We search 9 crystals that contain lanthanum for a formation energy of -3.034 eV/atom, within 0.100 eV/atom, calculating one candidate at a time with PBEsol in GPAW.

The table lists the volume per atom of every candidate, taken from earlier calculations.

```
candidate,structure,volume per atom (Å³)
LiLaZn4Ge4,P4mm,18.8
LaLuV2O8,I-4m2,13.8
LaCuO3,cubic perovskite,11.2
LaYSc2O6,P4/mmm,12.8
NaLaTi2O6,P4/mmm,11.6
LaPd2As2,I4/mmm,19.1
LaCeCo2Si2,P4mm,18.4
LaRhPb3,I4mm,26.9
NaLaMg4Bi4,P2/m,30.1
```

For crystals that contain lanthanum, previous calculations show a trend: the volume per atom and the formation energy mostly rise together. A larger volume per atom therefore suggests a higher formation energy. The calculation for LaYSc2O6, the first candidate, gives -3.286 eV/atom. To raise the result, we choose LaCeCo2Si2, whose volume per atom of 18.4 Å³ is larger. The calculation gives -0.679 eV/atom. The last two results, joined by a straight line, reach the target at a volume per atom of about 13.3 Å³. Next comes LaLuV2O8, the closest left at 13.8 Å³, which gives -2.988 eV/atom. After three runs, LaLuV2O8 gives -2.988 eV/atom and meets the target.